We want the volume per atom of BN (P-6m2) to be 9.044 Å³, within 0.020 Å³. The question is which strain along [11-20] under uniaxial stress gives this. Calculations with rev-vdW-DF2 in VASP answer it. The runs can be done at -3, -1.5, 0, +1.5 and +3 %. No other settings are possible.

We start at 0 %. The result is 8.838 Å³.

We have a value that is too low. It is known that stretching a crystal usually gives it more volume. This points to +1.5 % as the next setting. That run gives 8.943 Å³.

Draw a straight line through the last two results. It meets the target near +2.9 %. We run at +3 %, the closest setting. The result is 9.042 Å³.

This is within the tolerance, so the search ends.

All runs so far are collected in the following table, in order.

\begin{tabular}{lr}
\hline
strain (\%) & volume per atom (Å³) \\
\hline
0 & 8.838 \\
1.5 & 8.943 \\
3 & 9.042 \\
\hline
\end{tabular}